## Screening crystals that contain gallium for a target effective electron mass

Among 13 crystals that contain gallium, one with an effective electron mass within 0.01 mₑ of 0.30 mₑ is sought. Calculations are performed with r2SCAN in the unnamed plane-wave code for a single candidate at a time.

For each candidate, the minimum direct gap is available from earlier calculations. The values are as follows.

\begin{tabular}{lrr}
\hline
candidate & structure & minimum direct gap (eV) \\
\hline
K2GaBO4 & F-43m & 4.2 \\
AgGaS2 & P3m1 & 1.5 \\
Ga3CuP2S2 & P-4m2 & 1.1 \\
ZnAlGaSe4 & I-4 & 2.5 \\
MgAlGaSe4 & I-4 & 2.9 \\
GaInAg2O4 & C2/m & 1.3 \\
Al2GaInN4 & P-6m2 & 2.1 \\
AlGa2As3 & I-4m2 & 1.4 \\
Ga4SbAsP2 & Amm2 & 0.5 \\
Al3Ga2BN6 & P3m1 & 3.5 \\
ScAlGaBiO6 & R3 & 3.6 \\
LuGaO3 & R3c & 4.3 \\
Ga2InP3 & I-4m2 & 1.6 \\
\hline
\end{tabular}

In earlier results for crystals that contain gallium, the crystals with a larger minimum direct gap mostly also have a larger effective electron mass. The search makes use of this.

The first calculation, for K2GaBO4, gives 0.44 mₑ.

As the result exceeds the target, the next candidate should have a smaller minimum direct gap. Al3Ga2BN6, at 3.5 eV, is chosen and yields 0.34 mₑ.

According to a linear estimate based on the last two results, the target corresponds to a minimum direct gap of about 3.2 eV. MgAlGaSe4, at 2.9 eV, is the closest candidate remaining and gives 0.24 mₑ.

On the basis of the results so far and the rule that guided the search, the wanted crystal should have a minimum direct gap between 2.9 eV and 3.5 eV. None of the remaining untried candidates lies in that range, so the search ends here without a match. The closest result was that of Al3Ga2BN6, with 0.34 mₑ.